Target: maximum zone-centre phonon frequency without LO shift of 294.0 cm⁻¹ (tolerance 30.0 cm⁻¹). Candidates: 15 crystals that contain tin. Method: SevenNet-0, SevenNet, one candidate per run. Table: mean nearest-neighbour distance per candidate, from earlier calculations.

```
candidate       structure  mean nearest-neighbour distance (Å)
Si3Ge3Sn2              Pm                                 2.48
HgSnTeSe             Ima2                                 2.85
TiSnPb2O6            I4/m                                 2.13
SnSiO4             C222_1                                 1.69
NbSn2SbO6          P4/mmm                                 2.22
LiAlSn2O6          P4/mmm                                 2.16
K2SnPbF6           P4/mmm                                 2.56
Cu3AuSn4             P2/m                                 2.66
RuSnPb2O6            I4/m                                 2.15
SnS2                Fd-3m                                 2.60
TiSnF6              Fm-3m                                 1.96
In2Au3Pd3Sn          P3m1                                 2.75
La2FeMoSn2          P-4m2                                 2.89
LuHgSn       half-Heusler                                 2.96
NiCu2Sn              Amm2                                 2.60
```

In earlier results for crystals that contain tin, mean nearest-neighbour distance and maximum zone-centre phonon frequency without LO shift mostly move in opposite directions: a larger mean nearest-neighbour distance means a lower maximum zone-centre phonon frequency without LO shift. This informs which candidate is tried. Candidate 1: HgSnTeSe, result 148.7 cm⁻¹. Too low. Next candidate with a smaller mean nearest-neighbour distance: Cu3AuSn4 (2.66 Å), result 206.9 cm⁻¹. A straight line through the last two results puts the target at a mean nearest-neighbour distance of about 2.38 Å. Of the candidates left, Si3Ge3Sn2 comes nearest, at 2.48 Å, and it gives 337.2 cm⁻¹. Fitting a straight line to the last two points gives a mean nearest-neighbour distance of about 2.54 Å. K2SnPbF6, at 2.56 Å, is the nearest match left. It yields 362.5 cm⁻¹. With K2SnPbF6, the search moved away from the target, showing that mean nearest-neighbour distance is not all that counts. Since the value is above the target, SnS2 is chosen for its larger mean nearest-neighbour distance (2.60 Å). Result: 289.4 cm⁻¹. The crystal sought has been found, after five runs.